### The maximum zone-centre phonon frequency without LO shift across crystals that contain mercury and the search for a target value

Using LDA in Quantum ESPRESSO 7.5, we calculate the maximum zone-centre phonon frequency without LO shift of 9 crystals that contain mercury one by one until a value of 193 cm⁻¹, within 9 cm⁻¹, is found.

For all candidates, the mean atomic mass is known in advance, as given in the following table.

| candidate | mean atomic mass (u) |
|---|---|
| Cu2HgSiSe4 (I-42m) | 84.0 |
| Cs2HgF4 (I4/mmm) | 77.5 |
| HgS (zinc blende) | 116.3 |
| MgHgO2 (R-3m) | 64.2 |
| ZnCd2HgS4 (P-4m2) | 77.4 |
| HgF2 (fluorite) | 79.5 |
| MgHgS2 (R3m) | 72.3 |
| YHg (CsCl type) | 144.7 |
| Hg2SeS (R-3m) | 128.1 |

The choice of the next candidate follows a tendency seen in earlier results for crystals that contain mercury, where a higher mean atomic mass mostly goes with a lower maximum zone-centre phonon frequency without LO shift.

The first candidate is MgHgO2, with a maximum zone-centre phonon frequency without LO shift of 691 cm⁻¹. Since the result is too high, the next candidate should have a higher mean atomic mass. We choose YHg, with 144.7 u, and obtain 105 cm⁻¹. A straight line through the last two results puts the target at a mean atomic mass of about 132.6 u. Of the crystals left, Hg2SeS comes nearest, with 128.1 u, and gives 195 cm⁻¹. The search thus ends with this crystal, which meets the target within the tolerance.